Picking a crystal by its net spin moment per atom among crystals of four elements

Here's the question. We have 11 crystals of four elements. Which one has a net spin moment per atom of 1.215 μB, within 0.040 μB? We calculate the net spin moment per atom with PBE+rVV10L in VASP 6.6.1, one candidate at a time. First, the mean nearest-neighbour distance of each candidate. These come from earlier calculations.

```
candidate,structure,mean nearest-neighbour distance (Å)
TaCoNiRu,F-43m,2.599
Ca2HfRuO6,I4/m,2.087
Ba2TiRuO6,Fm-3m,2.164
ZnCrTlFe,P4mm,2.661
ZnCrInFe,P4mm,2.649
Ca2FeCuO4,P4/mmm,2.070
TiCoNiRu,F-43m,2.554
Ca2TiRuO6,I4/m,2.052
HfCoNiRu,F-43m,2.635
CoNiCuRu,F-43m,2.507
Sr2HfRuO6,I4/m,2.130
```

Earlier results on crystals of four elements tell us something. Mean nearest-neighbour distances and net spin moments per atom mostly rise together there. A larger mean nearest-neighbour distance points to a larger net spin moment per atom. That guides the search.

We start with Ca2TiRuO6. Its net spin moment per atom comes out at 0.200 μB.

The value is too low, so we move to a larger mean nearest-neighbour distance. We take TaCoNiRu (2.599 Å) and get 0.474 μB.

That's below the target. We go for a larger mean nearest-neighbour distance: ZnCrTlFe, with 2.661 Å. Result: 1.337 μB.

Draw a straight line through the last two results. Target at a mean nearest-neighbour distance of about 2.652 Å. So we take ZnCrInFe, whose mean nearest-neighbour distance is 2.649 Å. That gives 1.301 μB.

Above target. Next is HfCoNiRu, whose mean nearest-neighbour distance is smaller, at 2.635 Å. We get 0.650 μB.

Here is where the search stands after five runs. Going by the results and the rule that guided us, the crystal we want should have a mean nearest-neighbour distance between 2.635 Å and 2.649 Å. No candidate left to try sits in that window. The closest result was for ZnCrInFe, with 1.301 μB.